Goal: find the share of V replaced by Nb at which V (bcc) has a bulk modulus of 196.0 GPa within 0.7 GPa, using PBEsol calculations in Quantum ESPRESSO. At settings other than 0, 25, 50, 75 and 100 %, no runs can be done.

First run: 25 %, giving 188.8 GPa. With the value below target and no direction yet known, a run at 75 % follows and yields 182.9 GPa. Moving away from the target calls for a reversal: 0 % yields 196.2 GPa. This falls within the tolerance, so the search for 196.0 GPa ends with three runs. Exactly 196.0 GPa would correspond, by interpolation, to about 0.7 %.

Run log, in chronological order:

| share replaced (%) | bulk modulus (GPa) |
|---|---|
| 25 | 188.8 |
| 75 | 182.9 |
| 0 | 196.2 |